The search covers 12 films that contain lanthanum, with the aim of finding an ionisation energy of 3.5 eV (tolerance 0.2 eV). Candidates were calculated one after another with r2SCAN in VASP. All crystal structures were relaxed beforehand with PBE. The table below lists the band gap of each candidate as known from earlier calculations.

```
candidate         crystal structure                    film  band gap (eV)
LaBO3(010)                   P2_1/m                   5.1 Å          4.117
LaYO3(11-20)                   P3m1                   9.5 Å          3.291
CsLaNF(11-20)                   R3m                   7.7 Å          1.020
LaLuO3(11-20)                  P3m1                   7.5 Å          3.350
La2YSc2InN6(010)                  –  7 Å, La at the surface          0.625
LaNbO4(001)                  I4_1/a                  11.7 Å          4.286
NaLaSeO(11-20)                  R3m                  10.0 Å          2.245
La4Y2O9(100)                   C2/m                  13.5 Å          2.090
La2SO2(11-20)                 P-3m1                  10.2 Å          2.843
Li3LaSeC(11-20)                P3m1                  10.1 Å          1.227
La2WO6(11-20)                   R-3                  12.8 Å          3.289
LaVO4(100)                 I4_1/amd                   7.5 Å          3.484
```

The choice of candidates relied on earlier results for films that contain lanthanum, in which the ionisation energy is mostly higher where the band gap is larger.

The first candidate is LaNbO4(001), with an ionisation energy of 7.2 eV.

To lower the result, a candidate with a smaller band gap was selected: La4Y2O9(100), with 2.090 eV. It gives 3.9 eV.

This is above the target, so a crystal with a smaller band gap was chosen next: CsLaNF(11-20), whose band gap is 1.020 eV. It gives 1.9 eV.

The value lies below the target. Li3LaSeC(11-20), whose band gap is larger at 1.227 eV, was calculated next and gives 2.9 eV.

The search was stopped after four runs. According to the results so far and the rule used to select candidates, the sought crystal should have a band gap in the range 1.227 eV to 2.090 eV. No untried candidate lies in this range, and the closest value obtained was 3.9 eV, for La4Y2O9(100).